Tuning the effective hole mass of SiO2 (P4_12_12) by biaxial strain in the (110) plane

At which biaxial strain in the (110) plane does the effective hole mass of SiO2 (P4_12_12) come to 1.82 mₑ, to within 0.01 mₑ? Calculations with LDA in Quantum ESPRESSO are used to find out. Only the settings 0, +1, +2 and +3 % can be run.

A first calculation at 0 % yields 1.90 mₑ.

The first run used a setting at one end of the range, and its result was too high. Only settings on one side of it remain, so +2 % is run next. It gives 1.78 mₑ.

A straight line through the last two runs reaches the target at about +1.3 %. The nearest available setting is +1 %, which gives 1.84 mₑ.

The target of 1.82 mₑ falls between the results for +1 % and +2 %, which are neighbouring settings, but neither result is within the tolerance. No available setting meets the target. The nearest result is 1.84 mₑ, from +1 %. A straight line between the two results gives 1.82 mₑ at about +1.3 %.